The aim is to find the strain along [100] under uniaxial stress at which Li4ZrS3O (Cmc2_1) has a uniaxial stress of -0.4 GPa (tolerance 0.1 GPa). Calculations were run with PET-MAD-S 1.6 in UPET. The available settings are limited to -1.6, -0.8, +0.8 and +1.6 %.

A first calculation at -1.6 % returns -0.9 GPa.

The current value is too low, and more stretching needs more tensile stress. The search therefore continued with -0.8 %, which produced -0.4 GPa. The result falls within the tolerance, which completes the search.